The question is simple to state: what thickness of a film with (010) faces gives NiCu2 (Immm) a density of states near the Fermi level of 0.78 states/eV per atom, to within 0.01 states/eV per atom? Calculations with PBEsol in the unnamed plane-wave code provide the answer. I can only run the calculation at the following settings: 3.5, 7, 10.6 and 14.1 Å.

I start with a run at 14.1 Å and obtain 0.75 states/eV per atom. The first run sat at one end of the available settings and fell short. That leaves me settings on one side only. The next is 10.6 Å, and it gives 0.78 states/eV per atom. The result is close enough to the target, so I end the search after two runs.